Using PBEsol in VASP 6.6.1, we searched for the biaxial strain in the (0001) plane giving a band gap of 0.701 eV for Ga2AsP (P3m1), to within 0.020 eV. Only the settings 0, +0.8, +1.6 and +2.4 % were accessible to the calculations.

The first run, at 0 %, gave 0.823 eV. With the first run at one end of the range and its value too high, the remaining settings all lay on one side. We ran +0.8 % next and obtained 0.707 eV. It was within the tolerance, so the search stopped there.